To find which of 13 crystals of space group R-3m reaches a volume per atom of 22.23 Å³ (within 0.50 Å³), candidates were run one by one with SevenNet-l3i5 in SevenNet. Listed below is the mean atomic mass of each candidate, known in advance.

| candidate | mean atomic mass (u) |
|---|---|
| BeAu4O6 | 81 |
| Cd2AuPtGe2 | 127 |
| LiCoO2 | 24 |
| Mn3Fe3Ge2 | 60 |
| ZnSnTe2 | 110 |
| Ba3Nb2O8 | 56 |
| Cu4Pt | 90 |
| TiW2B6 | 53 |
| TiTaC2 | 63 |
| Ba3W2O8 | 70 |
| TiPt | 121 |
| FeMo | 76 |
| Mg2Pt3O8 | 59 |

As earlier results for crystals of space group R-3m show, a higher mean atomic mass usually means a larger volume per atom. Candidates are chosen with this in mind. First up is TiPt, at 15.63 Å³. With the result too low, the search moves to Cd2AuPtGe2, whose mean atomic mass is 127 u, a higher value. It yields 21.90 Å³. This is the crystal the search was looking for, so it ends here.